**Searching among crystals that contain sodium for a chosen formation energy**

Which of 11 crystals that contain sodium has a formation energy of -0.9578 eV/atom, to within 0.0900 eV/atom? To find out, the formation energy is calculated for one candidate at a time with PBEsol in VASP.

The table below gives the mean atomic mass, already known, for each of the candidates.

| candidate | structure | mean atomic mass (u) |
|---|---|---|
| Na3AlSeC | Ima2 | 31 |
| KNaVF6 | F-43m | 25 |
| Rb2NaAuO | P4/mmm | 81 |
| NaLiCo2O4 | R-3m | 26 |
| Na2PbO2 | P2_12_12_1 | 57 |
| NaTaGeO5 | C2/c | 45 |
| NaLiB2Br8 | Amm2 | 58 |
| NaLi2Sb | P6_3mc | 40 |
| NaAg2 | cubic Laves | 80 |
| NaLiCdSiO4 | Pmm2 | 29 |
| Na4AuPd3Pb4 | C222 | 120 |

For crystals that contain sodium, past results indicate that the mean atomic mass and the formation energy tend to rise together. A higher mean atomic mass therefore points to a higher formation energy, which informs the next choice.

The search opens with Na2PbO2, and the result is -1.2979 eV/atom. Since the value is below the target, a crystal with a higher mean atomic mass comes next. NaLiB2Br8, whose mean atomic mass is 58 u, yields -0.9565 eV/atom. That settles it: this is the crystal that meets the target of -0.9578 eV/atom.